To find the pressure at which Ni2HN (P-4m2) has a lattice parameter a of 2.6165 Å within 0.0040 Å, runs at several settings are calculated with PBE in SIESTA. Calculations are available only at 0, 4, 8 and 16 GPa.

The search begins at 4 GPa, which gives 2.6379 Å.

So far the value is too high. It is known that pressure usually shortens the lattice parameters, and this points to 8 GPa as the next setting. The calculation there gives 2.6185 Å.

The target is reached within the tolerance, and the search finishes here.